# Tuning the density of Sr6ZnRu2O12 (C2/m) through the pressure

At which pressure does the density of Sr6ZnRu2O12 (C2/m) come to 5.91 g/cm³, within 0.02 g/cm³? Calculations with PBE in GPAW 26.7.0 answer this. The data set covers 0, 3, 6 and 9 GPa and no intermediate settings.

A first calculation at 0 GPa yields 5.54 g/cm³. It is known that pressure raises the density. With the current value too low, the next setting is 6 GPa, and it gives 5.80 g/cm³. The last two runs, joined by a straight line, point to about 8.5 GPa. The nearest setting available is 9 GPa, and it gives 5.92 g/cm³. This is within the tolerance, so the search ends here.

All runs from the description above are collected here in the order of execution.

```
pressure (GPa),density (g/cm³)
0,5.54
6,5.80
9,5.92
```